Finding the biaxial strain in the (111) plane that gives CdTe (zinc blende) its desired density

At which biaxial strain in the (111) plane does the density of CdTe (zinc blende) reach 5.699 g/cm³, within 0.010 g/cm³? Calculations with PBEsol in Quantum ESPRESSO are used to answer this question. Calculations are available only at the following settings: -2, -1, 0, +1 and +2 %.

A first calculation at 0 % yields 5.825 g/cm³.

It is well established that stretching a crystal usually lowers its density. As the current result was too high, the setting +1 % was the sensible next choice, and it returned 5.758 g/cm³.

A straight line through the previous two results meets the target at approximately +1.9 %. Running at the nearest available setting, +2 %, gives 5.693 g/cm³.

The search is complete after three runs: at +2 % the value is 5.693 g/cm³, within the tolerance.